The thickness of a film with (001) faces at which the density of states near the Fermi level of TiSi2 (Cmcm) attains 0.73 states/eV per atom, within 0.02 states/eV per atom, was located by means of LDA calculations in GPAW. Runs are available at 3.5, 5.3, 7.1 and 8.8 Å and at no other settings.

The search started at 5.3 Å, where the value obtained was 0.51 states/eV per atom.

With the value too low and only one run available, the direction was uncertain, so a second calculation was carried out at 7.1 Å. It gave 0.45 states/eV per atom.

As the result moved the wrong way, the next point was chosen on the opposite side, at 3.5 Å, where the value was 0.72 states/eV per atom.

With this value inside the tolerance, the search was concluded.